Dependence of the mean nearest-neighbour distance of Na2HCl (R-3m) on biaxial strain in the (0001) plane, with a search for a set value

Calculations with PBEsol in Quantum ESPRESSO serve to establish the biaxial strain in the (0001) plane at which Na2HCl (R-3m) attains a mean nearest-neighbour distance of 2.5682 Å, within 0.0020 Å. The available runs are restricted to the settings -2.4, -1.6, -0.8 and 0 %.

A first calculation at 0 % gives 2.5907 Å.

It is known that stretching a crystal usually moves its atoms apart. With the present value too high, the appropriate next setting is -0.8 %, and it gives 2.5795 Å.

A linear estimate from the last two runs places the target near -1.61 %. The closest setting available, -1.6 %, yields 2.5684 Å.

The result agrees with the target of 2.5682 Å within the tolerance, so no further run is needed.